From a set of 12 crystals that contain lithium, a crystal with a band gap of 7.08 eV, allowing a deviation of 0.20 eV, is to be found. Each candidate is calculated individually in CP2K 2026.2 at the PBEsol level. These calculations were performed on structures that had already been relaxed at the r2SCAN level.

The following table gives the known mean atomic mass of every candidate.

| candidate | structure | mean atomic mass (u) |
|---|---|---|
| Li2VMoO4 | C2/m | 28.1 |
| LiZr2AlO6 | Pmm2 | 31.2 |
| Li2ZrTeO6 | R3 | 32.9 |
| Li2ZrSO6 | R3 | 23.3 |
| LiAu2F6 | P321 | 57.2 |
| Sr4Ca2Li3Pt3 | P1 | 86.4 |
| SrLi2Ta2O7 | I4/mmm | 47.9 |
| CaLi2Ta2O7 | I4/mmm | 44.0 |
| LiScPb2O6 | P-31m | 56.2 |
| Li3BrO | Pm-3m | 23.3 |
| LiBiSe3 | R-3c | 90.6 |
| NaLiMg2F6 | Amm2 | 19.3 |

Among crystals that contain lithium, earlier results show that the band gap is mostly smaller where the mean atomic mass is higher. The candidates are chosen with this in mind. As the first candidate, Li3BrO is calculated, and its band gap comes out as 4.26 eV. A lower mean atomic mass is sought in the next candidate because the last result lies below the target. This leads to NaLiMg2F6, with 19.3 u, which gives 6.96 eV. With this result inside the tolerance, the crystal is identified as the one sought, after two runs.